Which of 12 films with (110) faces has an electron affinity of 4.550 eV, to within 0.100 eV, is determined by calculating one candidate after another with r2SCAN+D4 in VASP. Prior to these calculations, all structures had been relaxed with PBE.

The following table lists the band gap of the candidates as determined in earlier calculations.

```
candidate    crystal structure                     film  band gap (eV)
Al2PN(110)                   –    8 Å, N at the surface           1.01
CdO(110)           zinc blende                   14.6 Å           0.55
CdSe(110)          zinc blende                   11.0 Å           1.59
CsAu(110)            CsCl type                   15.5 Å           1.65
Al2AsP(110)                  –   8 Å, As at the surface           1.52
AlP(110)                     –    8 Å, P at the surface           1.79
MgO(110)           zinc blende                    8.2 Å           3.33
CsI(110)                     –  11 Å, Cs at the surface           4.12
CsTlI2(110)                  –  11 Å, Tl at the surface           3.16
KI(110)              CsCl type                    6.1 Å           3.85
AlB2P3(110)             Cmc2_1                    5.2 Å           1.11
Al2SbP(110)                  –   8 Å, Sb at the surface           0.39
```

In earlier results for films with (110) faces, the band gap and the electron affinity mostly change in opposite directions. This relation, limited to films with (110) faces, served as a guide in the search.

A first calculation is performed for MgO(110) and yields an electron affinity of 2.376 eV. This result is too low, so a crystal with a smaller band gap is taken next: AlB2P3(110), with a band gap of 1.11 eV. It gives 4.553 eV. This crystal is thus the one sought, and no further candidates were calculated. In total, two runs were made.